**Selecting from zirconium vacancies by defect formation energy**

Calculations with PBEsol in VASP are run on 15 zirconium vacancies in turn. The aim is a defect formation energy of 7.7 eV. The tolerance is 0.6 eV.

The table below gives the known outward shift of the neighbours of each candidate. The values are taken from earlier calculations.

| candidate | crystal structure | defect | mean outward shift of neighbours (Å) |
|---|---|---|---|
| ZrW2 | cubic Laves | Zr vacancy, cell of 23 atoms | 0.0 |
| ZrHf3C2N2 | Pm | Zr vacancy, cell of 31 atoms | 0.1 |
| Zr3Hf4Sn | Pmm2 | Zr vacancy (site 3 of 3), cell of 31 atoms | 0.0 |
| ZrHf | R-3m | Zr vacancy, cell of 31 atoms | 0.0 |
| ZrTiNO | R3m | Zr vacancy, cell of 27 atoms | 0.1 |
| Zr5Al2C3 | R-3m | Zr vacancy (site 1 of 3), cell of 29 atoms | 0.2 |
| MgZrInC | P-6m2 | Zr vacancy, cell of 31 atoms | 0.1 |
| ZrAl3 | I4/mmm | Zr vacancy, cell of 31 atoms | -0.1 |
| ZrWN2 | P-6 | Zr vacancy (6-fold site), cell of 35 atoms | 0.0 |
| Zr2Hf2N3 | R3m | Zr vacancy (site 2 of 2), cell of 27 atoms | 0.1 |
| BaZrO3 | cubic perovskite | Zr vacancy, cell of 39 atoms | 0.1 |
| ZrTiO4 | I-4m2 | Zr vacancy, −1% biaxial strain in the (001) plane, cell of 29 atoms | 0.2 |
| ZrB2 | P6/mmm | Zr vacancy, cell of 23 atoms | 0.0 |
| SrZrPd2Sb2 | R3m | Zr vacancy, cell of 23 atoms | -0.4 |
| Zr3CN2 | P-3m1 | Zr vacancy (next to 3 C and 3 N), cell of 23 atoms | 0.1 |

For zirconium vacancies, earlier results show a trend. Where the outward shift of the neighbours is larger, the defect formation energy is mostly higher. The choice of candidates follows this trend. The first candidate is the Zr vacancy in SrZrPd2Sb2. Its defect formation energy comes out as 3.3 eV. The value falls short of the target. A crystal with a larger outward shift of the neighbours is chosen next: the Zr vacancy in ZrW2, at 0.0 Å. It gives 6.1 eV. This result is too low. The next candidate therefore has a larger outward shift of the neighbours. It is the Zr vacancy in ZrHf3C2N2, with an outward shift of the neighbours of 0.1 Å. Its result is 5.7 eV. The Zr vacancy in ZrHf3C2N2 breaks the expected tendency. Its result is further from the target than before. The outward shift of the neighbours is therefore not the only factor. Since the value is too low, the next crystal needs a larger outward shift of the neighbours. The Zr vacancy in Zr5Al2C3 has an outward shift of the neighbours of 0.2 Å. Its calculated value is 8.1 eV. This value, 8.1 eV for the Zr vacancy in Zr5Al2C3, lies within the tolerance. The search is complete after four runs.